For Si3Ge7 (R3m), which strain along [0001] under uniaxial stress gives a volume per atom of 23.463 Å³, within 0.040 Å³? We answer this with calculations in UPET, using PET-OMat-S. A run may be requested at 0, +1.5, +3 and +4.5 %, but not at any other setting.

The first run, at 0 %, gives 22.711 Å³. As things stand the result is too low. We know that stretching a crystal usually gives it more volume, and this points towards +3 %. That setting gives 23.214 Å³. Drawing a straight line through the last two results, we expect the target at about +4.5 %. The nearest setting we can use is +4.5 %. It gives 23.476 Å³. The result falls within the tolerance, so no further runs are needed. In all, three runs were made.

The following table summarises each run in turn, in the order in which the calculations were done.

| strain (%) | volume per atom (Å³) |
|---|---|
| 0 | 22.711 |
| 3 | 23.214 |
| 4.5 | 23.476 |